We want to find which of 9 crystals of space group P-6m2 has a mean nearest-neighbour distance of 2.1833 Å, within 0.0300 Å. We calculate the mean nearest-neighbour distance for one candidate at a time with PBE in SIESTA. Before the search, we collect the known mean atomic mass of every candidate in a table.

| candidate | mean atomic mass (u) |
|---|---|
| YGaN2 | 47 |
| MgGa2SiO6 | 29 |
| W2MoC3 | 83 |
| Tl3Br2Cl | 135 |
| Y2MgS4 | 47 |
| Y2MgSe4 | 74 |
| Zr7Nb2 | 92 |
| Y2MgTe4 | 102 |
| Ti6ZnSn | 59 |

Earlier results show a trend for crystals of space group P-6m2. When their mean atomic mass is higher, their mean nearest-neighbour distance is mostly larger as well, so I let this guide the choice.

For the first candidate, Ti6ZnSn, we obtain 2.8914 Å. To bring the result down, we look for a crystal with a lower mean atomic mass. MgGa2SiO6, at 29 u, gives 1.8498 Å. Because the result is too low, we move to a higher mean atomic mass and choose YGaN2 (47 u). Its result is 2.1977 Å. That is close enough to 2.1833 Å, and the search ends with this crystal.